**A crystal with the wanted band gap among crystals that contain hafnium**

I looked for a band gap of 0.812 eV, within 0.200 eV, among 10 crystals that contain hafnium. Each candidate was calculated in turn, using vdW-DF in SIESTA. For guidance I used the mean atomic mass, which is known for all of them:

| candidate | mean atomic mass (u) |
|---|---|
| HfTiN2 (P4/mmm) | 63.59 |
| ScHf5 (P-62m) | 156.23 |
| Zr2HfTiSe8 (Amm2) | 86.71 |
| SrHfO3 (I4/mcm) | 62.82 |
| Zr3HfS8 (P-4m2) | 59.05 |
| ZrHfSn2O8 (P222) | 52.93 |
| HfNbC2 (P4/mmm) | 73.85 |
| Zr3HfO8 (P-42m) | 48.35 |
| HfSi2 (Cmcm) | 78.22 |
| HfO2 (Pca2_1) | 70.16 |

For crystals that contain hafnium, earlier results show a clear trend. A higher mean atomic mass usually means a smaller band gap. So I picked candidates with that in mind.

First up was HfSi2. The result was 0.000 eV.

That is too low, so I picked a crystal with a lower mean atomic mass: HfTiN2, at 63.59 u. It gave 0.000 eV.

The value was too low, so the next candidate needed a lower mean atomic mass. ZrHfSn2O8 has 52.93 u. Its result was 2.460 eV.

A straight line through the last two results puts the target at a mean atomic mass of about 60.07 u. Of those left, Zr3HfS8 comes nearest, at 59.05 u. It gave 0.925 eV.

This one fits, so I stopped here.